Among 13 films that contain lithium, the aim is to find one with a surface energy of 1.71 J/m², within 0.06 J/m², calculating one candidate at a time with r2SCAN in the unnamed plane-wave code.

For each candidate, the mean nearest-neighbour distance is already known from earlier calculations and is given in the following table.

```
candidate        crystal structure    film  mean nearest-neighbour distance (Å)
LiBr(001)                rock salt  13.8 Å                                2.675
LiGeBO4(100)                   I-4   4.5 Å                                1.563
NaLiCl2(11-20)                R-3m   9.4 Å                                2.519
Li2O(311)             antifluorite   9.7 Å                                1.853
Li2SnF6(10-10)               P-31m  17.5 Å                                1.963
LiTaO3(11-20)                  R3c   5.2 Å                                1.860
Li2Se(111)            antifluorite  17.4 Å                                2.572
LiC6(10-10)                 P6/mmm   7.5 Å                                1.483
Li2Mg(100)                    Cmcm  12.2 Å                                2.872
LiInO2(100)               I4_1/amd   4.3 Å                                2.134
LiCuBrCl(11-20)               P3m1   7.8 Å                                2.315
Li2SiO3(110)                Cmc2_1  13.7 Å                                1.696
Li7Sn2(110)                   Cmmm  11.9 Å                                2.671
```

As earlier results for films that contain lithium show, those with a larger mean nearest-neighbour distance tend to have a lower surface energy, which serves as a guide in choosing candidates.

Starting with LiCuBrCl(11-20), the calculation gives 0.13 J/m². The result is too low, so the next candidate should have a smaller mean nearest-neighbour distance: Li2SiO3(110), at 1.696 Å, which gives 1.70 J/m². This crystal is therefore the one that was sought.